**Crystals that contain tungsten: search by c-axis phonon-limited resistivity at 300 K**

This section searches 9 crystals that contain tungsten for a c-axis phonon-limited resistivity at 300 K of 8 μΩ cm within 2 μΩ cm, calculating one candidate after another with r2SCAN in the unnamed code.

The Fermi velocity of each candidate is known from earlier calculations and is listed below.

| candidate | structure | mean Fermi velocity (×10⁵ m/s) |
|---|---|---|
| Ta2CuW | P4/mmm | 3.13 |
| V2W | I4/mmm | 4.26 |
| Rh2WMo | P4/mmm | 7.39 |
| TiW2 | I4/mmm | 4.34 |
| NbWC2 | P-6m2 | 3.80 |
| TaWMo | I4mm | 8.24 |
| TaWC | R3m | 5.36 |
| TiTaAlW | P4mm | 2.99 |
| AlWC2 | P-6m2 | 8.27 |

Among crystals that contain tungsten, a higher Fermi velocity has in earlier results mostly gone with a lower c-axis phonon-limited resistivity at 300 K. The choice of candidates follows this rule. The first candidate is Ta2CuW, with a c-axis phonon-limited resistivity at 300 K of 28 μΩ cm. Too high. Next: TiW2, with a higher Fermi velocity (4.34 ×10⁵ m/s). Result: 28 μΩ cm. The result exceeds the target. The next candidate has a higher Fermi velocity: Rh2WMo (7.39 ×10⁵ m/s), giving 8 μΩ cm. This is the crystal sought. The search is complete after three runs.